The question is which biaxial strain in the (0001) plane brings the in-plane stress of Ni3N (P6_322) to 2.0 GPa, within 0.5 GPa. Calculations with PET-OMat-S in UPET 0.3.1 answer it. The set of possible settings is limited to -2, -1, +1 and +2 %.

The search starts at +2 %. The result is 4.5 GPa.
The value so far is too high. It is known that more stretching needs more tensile stress. This points to -1 %. The run there gave -2.6 GPa.
The linear estimate from the last two runs is about +0.9 %. The closest setting on offer is +1 %. The result is 2.3 GPa.
This is within the tolerance. The search ends.